The strain along [1-100] under uniaxial stress giving a density of 5.110 g/cm³ ± 0.004 g/cm³ for SnSeS (R3m) is sought. Runs are made with PBEsol in VASP 6.6.1. Runs are possible only at the following settings: -1.6, -0.8, 0, +0.8 and +1.6 %.

The first run is made at 0 %. Result: 5.131 g/cm³. The value so far is too high. Since stretching a crystal usually lowers its density, the next setting was taken on the side this indicates: +1.6 %, which gave 5.086 g/cm³. A straight line through the last two runs reaches the target at about +0.75 %. The nearest available setting, +0.8 %, gives 5.108 g/cm³. This is within the tolerance, and the search ends.